For TiSiO4 (Cmmm), the aim is to find the biaxial strain in the (001) plane at which the mean nearest-neighbour distance comes to 1.8404 Å within 0.0030 Å. Calculations with PET-MAD-S 1.6, carried out in UPET, settle the matter. The search is confined to the settings -3, -1.5, 0, +1.5 and +3 %, since these are the only ones at which a run can be made.

At 0 %, the starting point, the result is 1.8172 Å.

It is known that stretching a crystal usually moves its atoms apart. With the current value too low, this fixes the side on which the search must continue, and the run with +3 % returned 1.8397 Å.

This meets the target 1.8404 Å within the tolerance, which concludes the search after two runs.